Among 13 films with (11-20) faces that contain phosphorus, which one has an ionisation energy of 5.587 eV, within 0.080 eV? To answer this, we calculate the ionisation energy with PBE in GPAW, one candidate after another. For each candidate, the mean nearest-neighbour distance has already been calculated. We collect these values here.

| candidate | crystal structure | film | mean nearest-neighbour distance (Å) |
|---|---|---|---|
| Li3P(11-20) | P6_3/mmc | 10.6 Å | 2.44 |
| AlIn2P3(11-20) | P3m1 | 4.1 Å | 2.41 |
| InP(11-20) | wurtzite | 8.4 Å | 2.54 |
| Li4CdP2(11-20) | R-3m | 4.4 Å | 2.41 |
| GaAlP2(11-20) | P3m1 | 3.8 Å | 2.32 |
| Al2GaP3(11-20) | P3m1 | 7.7 Å | 2.36 |
| AlIn2AsP2(11-20) | P3m1 | 8.3 Å | 2.47 |
| Al3SbAsP(11-20) | P3m1 | 6.2 Å | 2.45 |
| AlIn2As2P(11-20) | P3m1 | 4.2 Å | 2.48 |
| SrCuP(11-20) | P6_3/mmc | 6.2 Å | 2.53 |
| Rb6AsP(11-20) | P-6m2 | 6.1 Å | 3.46 |
| Ga2AsP(11-20) | R3m | 5.9 Å | 2.41 |
| AlInAsP(11-20) | P3m1 | 8.2 Å | 2.45 |

The choice is guided by a trend. For films with (11-20) faces that contain phosphorus, those with a larger mean nearest-neighbour distance mostly show a lower ionisation energy.

A first calculation, for AlIn2AsP2(11-20), gives an ionisation energy of 5.305 eV. The result lies below the target. We therefore turn to a crystal with a smaller mean nearest-neighbour distance: AlIn2P3(11-20), at 2.41 Å. Its value is 5.638 eV. The search is complete after two runs. This is the crystal sought.